Goal: which of 13 crystals of three elements has a minimum direct gap of 1.10 eV, within 0.20 eV? Minimum direct gap calculated one candidate at a time, with PBE0 in VASP. Crystal structures: relaxed with PBEsol first. The values here were calculated on those.

Candidates and their mean atomic mass, known in advance:

```
candidate,mean atomic mass (u)
TlBiTe2 (R-3m),167.14
Al5InAs6 (P3m1),58.27
V2ZnO6 (C2),29.25
KIF2 (R-3m),51.00
Li4TeO5 (P-1),23.54
YAlO3 (P3m1),32.78
Al3BN4 (Pm),18.47
Zn7Se6S (Imm2),68.82
CdTiO3 (R3c),41.65
LuNiBi (half-Heusler),147.55
Ga3InAs4 (P-43m),77.96
ScAl3N4 (P3m1),22.74
BaIF (P4/nmm),94.41
```

Among crystals of three elements, earlier results link a higher mean atomic mass to a smaller minimum direct gap in most cases. The choice follows this. Run 1 is YAlO3. Its minimum direct gap comes out at 5.46 eV. The value is too high. With a higher mean atomic mass of 147.55 u, LuNiBi is next and gives 1.66 eV. Linear estimate: mean atomic mass near 164.46 u. Nearest remaining candidate is TlBiTe2, at 167.14 u. Got 1.05 eV. That matches the target of 1.10 eV. This is the crystal we looked for.